The aim was to find which of 10 crystals of three elements has a Young's modulus of 102.7 GPa, within 9.0 GPa. Candidates were calculated one after another using PET-OMat-S in UPET.

Previous calculations give the volume per atom of all candidates. They are summarised in the table that follows.

\begin{tabular}{lrr}
\hline
candidate & structure & volume per atom (Å³) \\
\hline
AgRhRu2 & P3m1 & 14.8 \\
Fe4Te7S & R3 & 19.8 \\
Ga3In4N7 & R3m & 14.2 \\
ZrTa2N3 & P-6m2 & 11.5 \\
Y2AgGe2 & P4/mbm & 21.9 \\
SiGe10Pb & P1 & 22.5 \\
Al2AsP & Pm & 22.2 \\
Y3HfN4 & Cmmm & 13.8 \\
TiNbO4 & Pmn2\_1 & 11.5 \\
Zr2CN & P4/mmm & 12.6 \\
\hline
\end{tabular}

In earlier results for crystals of three elements, crystals whose volume per atom is larger mostly have a lower Young's modulus. We rely on this trend when selecting candidates.

The first candidate was ZrTa2N3, with a Young's modulus of 331.9 GPa.

The value was too high. The next candidate, Y2AgGe2, has a larger volume per atom of 21.9 Å³, and it gave 115.6 GPa.

A linear estimate based on the last two results points to a volume per atom of about 22.5 Å³. The next candidate was therefore SiGe10Pb, at 22.5 Å³, which gave 77.5 GPa.

The last result fell short of the target. We therefore moved to a smaller volume per atom and calculated Al2AsP (22.2 Å³), obtaining 107.4 GPa.

It is therefore the crystal that was looked for. The search required four runs.